The question addressed here is at which pressure the effective hole mass of SnS2 (Fd-3m) equals 0.786 mₑ to within 0.007 mₑ. Calculations with MN15-L in VASP are used to answer it. Geometries were taken from a prior relaxation with HSE06. The available runs are restricted to the settings 0, 1, 2 and 3 GPa.

At 0 GPa, the first run yields 0.928 mₑ.

Because the initial run was made at the extreme setting and its value was too high, the search could continue in one direction only. At 2 GPa the value is 0.819 mₑ.

A linear estimate from the last two runs places the target near 2.6 GPa. The closest setting available, 3 GPa, yields 0.789 mₑ.

The value is within the tolerance of the target, so the search stops here, after three runs in total.